At which biaxial strain in the (001) plane does SiO2 (rutile) have a minimum direct gap of 4.917 eV? A deviation of up to 0.040 eV is accepted. The search uses PBE calculations run in FLEUR MaX-R8.1. The calculations used structures relaxed earlier with PBEsol. Only the settings -1.5, 0, +1.5 and +3 % are available for runs.

A first run at 0 % gives 5.376 eV. The result lies above the target. The direction of change is not yet known. A second run follows at -1.5 %. It gives 5.641 eV. By a straight line through the last two points, the target lies near +2.6 %. +3 % is the nearest setting available. It yields 4.930 eV. The tolerance is met. The search concludes with three runs in total.